# Selection of crystals of space group P3m1 that contain selenium by density

Which of 13 crystals of space group P3m1 that contain selenium has a density of 9.3 g/cm³, to within 0.2 g/cm³? To answer this, the density is calculated for individual candidates in turn, using PBE+D3(BJ) in GPAW. The mean atomic masses of the candidates are known beforehand and are tabulated below.

| candidate | mean atomic mass (u) |
|---|---|
| HfWSe2S2 | 97.4 |
| NbMo3Te4Se4 | 100.6 |
| WMoSe2S2 | 83.6 |
| In2Se3 | 93.3 |
| Ta2PtWSe8 | 114.4 |
| WMo3TeSe7 | 96.0 |
| Al2Tl2Se3S | 91.5 |
| Ga7InSe8 | 77.2 |
| VW3SeS7 | 75.5 |
| Ga2Hg2Se3S | 101.2 |
| Pt3TeSe5 | 123.1 |
| ZrSn2Se2S4 | 68.3 |
| Cd2SeS | 84.0 |

The selection relies on a trend seen in earlier results for crystals of space group P3m1 that contain selenium: those with a higher mean atomic mass mostly have a higher density.

1. A first calculation, for VW3SeS7, gives 7.2 g/cm³.
2. Since the result falls short of the target, the next candidate should have a higher mean atomic mass. This is WMo3TeSe7 (96.0 u), which gives 7.9 g/cm³.
3. To raise the result, the next crystal has a higher mean atomic mass: Ta2PtWSe8, at 114.4 u. Its calculation gives 9.2 g/cm³.

This is the crystal in question, and no further candidates are examined.